I wanted to find the share of Ga replaced by Al at which GaAs (zinc blende) has a band gap of 1.141 eV (tolerance 0.070 eV), so I ran the unnamed code with r2SCAN at several settings. The settings available to me are 0, 25, 50, 75 and 100 %, and nothing in between.

I began with 0 %, which gave 0.961 eV. The value from my first run was too low, and that run had used the last setting available in that direction. That left one side only, so I tried 25 % and got 1.299 eV. I could not find a setting within the tolerance. The target, 1.141 eV, lies between what I got for 0 % and for 25 %, which are next to each other in the list. 25 % is closer, with 1.299 eV, and linear interpolation suggests the target would be reached near 13 %.